At what pressure does Mg3ZnCd4Te8 (I-4m2) have a band gap of 1.201 eV, to within 0.008 eV? I find out with calculations in VASP, using PBEsol. I can only run calculations at the following settings: 0, 0.5, 1 and 1.5 GPa.

The run at 0 GPa comes first and gives 1.184 eV. The first run used a setting at one end of the available range, and its result was too low. Only the settings on one side of it are left, so I run 0.5 GPa next. It gives 1.222 eV. Since the settings 0 GPa and 0.5 GPa are adjacent and bracket 1.201 eV without either coming within the tolerance, no setting satisfies the target. I take 0 GPa, with 1.184 eV, as the closest result. Linear interpolation between the two suggests about 0.22 GPa.